We want to find, among 10 films with (10-10) faces, one whose surface energy is 0.4 J/m² to within 0.1 J/m². Each candidate is calculated in turn with MACE-MPA-0 in MACE 0.3.16. For each candidate the mean nearest-neighbour distance is already known from earlier calculations. These values are collected below.

\begin{tabular}{lrrr}
\hline
candidate & crystal structure & film & mean nearest-neighbour distance (Å) \\
\hline
AlGaCu2O4(10-10) & P-3m1 & 7.6 Å & 1.880 \\
Ti2O(10-10) & CdI2 type & 7.7 Å & 2.088 \\
Ta2NbC3(10-10) & P-3m1 & 8.2 Å & 2.110 \\
HfTi2C3(10-10) & P-3m1 & 8.2 Å & 2.067 \\
WMoGe2(10-10) & P-3m1 & 8.2 Å & 2.546 \\
PdSb(10-10) & NiAs type & 14.3 Å & 2.738 \\
CrTe(10-10) & NiAs type & 3.6 Å & 2.811 \\
HfNb2CN2(10-10) & P-3m1 & 8.2 Å & 2.112 \\
Al5InSb6(10-10) & P31m & 13.1 Å & 2.682 \\
Zr3VRu3Si2(10-10) & P-62m & 22.9 Å & 2.597 \\
\hline
\end{tabular}

Earlier results for films with (10-10) faces show that those with a larger mean nearest-neighbour distance mostly have a lower surface energy. This guides the choice of the next candidate.

The first candidate is PdSb(10-10), and its surface energy comes out as 0.6 J/m².

This is too high, so we turn to a crystal with a larger mean nearest-neighbour distance: CrTe(10-10), with 2.811 Å. It gives 0.4 J/m².

This is the crystal that was sought, so the search ends here.